Goal: among 13 crystals that contain tungsten, a crystal with a density of 4.48 g/cm³ (within 0.50 g/cm³). Each candidate was run singly with PBE in GPAW 26.7.0.

Before the runs, the mean atomic mass of all candidates was available, as follows.

\begin{tabular}{lrr}
\hline
candidate & structure & mean atomic mass (u) \\
\hline
Sr2CoWS6 & Fm-3m & 61 \\
WSiGeS6 & P2 & 53 \\
AgW & Cmmm & 146 \\
RhW & CsCl type & 143 \\
WP & Pnma & 107 \\
CuW & P4/nmm & 124 \\
CsW2S6 & Fd-3m & 77 \\
WSe3 & P6/mmm & 105 \\
TiW2 & I4/mmm & 139 \\
NiIrW2 & Pmm2 & 155 \\
Cr2WMoN4 & P3m1 & 55 \\
Ta3W & Cmmm & 182 \\
NbW2Si6 & C2/m & 70 \\
\hline
\end{tabular}

The next candidate was chosen using earlier results for crystals that contain tungsten, in which a higher mean atomic mass mostly came with a higher density.

Run 1 was on WSe3. The density came to 5.33 g/cm³. Since the value was too high, the next candidate needed a lower mean atomic mass. CsW2S6, at 77 u, was run and gave 4.58 g/cm³. The value fell within the tolerance, so the search ended with this crystal.